The question is which pressure brings the density of LaScO3 (P3m1) to 5.409 g/cm³, within 0.030 g/cm³. Calculations with MACE-MPA-0 in MACE 0.3.16 answer it. The available settings are 0, 4, 8 and 16 GPa. No others can be run.

Run one is at 4 GPa. It gives 5.598 g/cm³. So far the result is too high. Since pressure raises the density, the next setting is 0 GPa. It gave 5.401 g/cm³.

The result lies within the tolerance. No further runs are needed. Between the runs, the value 5.409 g/cm³ would fall at roughly 0.16 GPa.